In this section I look for the share of Ge replaced by C that brings the volume per atom of SiGe (zinc blende) to 12.974 Å³, within 0.500 Å³, with calculations done in VASP at the r2SCAN level. Only the settings 0, 25, 50, 75 and 100 % were available for the runs.

At 25 %, the first calculation gives 18.007 Å³. This is too high, and one run alone does not show which way to go, so a second run was made at 50 %, which gives 15.069 Å³. A straight line through the last two runs reaches the target at about 68 %, so the next run was made at the nearest available setting, 75 %, which gives 12.651 Å³. As this falls within the allowed deviation from 12.974 Å³, the search stopped here, having taken three runs in total.